# Which of the films with (100) faces has the desired electron affinity?

Calculations with HSE06@PBE in GPAW are used to identify which of 14 films with (100) faces reaches an electron affinity of 2.37 eV, within 0.07 eV, by taking the candidates one at a time. It should be kept in mind that the geometries come from a prior relaxation with PBEsol.

Earlier calculations give the band gap of each candidate, and these values are listed in the table below.

| candidate | crystal structure | film | band gap (eV) |
|---|---|---|---|
| SiO2(100) | Pna2_1 | 10.2 Å | 4.2 |
| La2AlGaO6(100) | I4/m | 10.8 Å | 5.0 |
| Sn2SeS(100) | Pmn2_1 | 6.2 Å | 1.1 |
| PbClF(100) | P4/nmm | 4.1 Å | 4.8 |
| AgAuS(100) | Cmcm | 8.9 Å | 1.8 |
| ZrSiO4(100) | I-4m2 | 9.3 Å | 4.4 |
| Mg2HgTe2Se(100) | Imm2 | 6.7 Å | 2.3 |
| HfGeO4(100) | I-4m2 | 3.8 Å | 5.0 |
| MgZnHgTe3(100) | Imm2 | 4.5 Å | 2.5 |
| SnSiO4(100) | Pmn2_1 | 5.9 Å | 3.1 |
| BaSeS3(100) | P2_1/m | 21.7 Å | 1.9 |
| Al3Sb2P(100) | Imm2 | 10.5 Å | 1.2 |
| AlIn2P3(100) | I-4m2 | 8.1 Å | 1.9 |
| SiGe(100) | Imm2 | 3.9 Å, H-capped | 2.9 |

Earlier results for films with (100) faces show that those with a larger band gap mostly have a smaller electron affinity. This trend guides the choice of which candidate to try next. For the first candidate, Al3Sb2P(100), the electron affinity is found to be 4.23 eV. Since the value lies above the target, we turn to a crystal with a larger band gap, namely SiO2(100) with 4.2 eV, and obtain 4.00 eV. That result is too high, so a crystal with a larger band gap comes next: La2AlGaO6(100), whose band gap is 5.0 eV. It gives 2.37 eV. With that, the search is over, since this crystal matches the target within the tolerance after three runs.